The question here is at which biaxial strain in the (010) plane the minimum direct gap of ScInCu2O4 (C2/m) reaches 1.29 eV, within 0.01 eV. We answer it with PBEsol+U calculations in SIESTA 5.4.2. The available settings are limited to 0, +1, +2 and +3 %.

The first calculation is done at +3 %. It comes out at 1.23 eV.

The first run already used a setting at one end of the range, and its result came out too low. That leaves only the settings on one side, so the next run uses +2 %, which gives 1.30 eV. The result is close enough to the target, so we are done after two runs.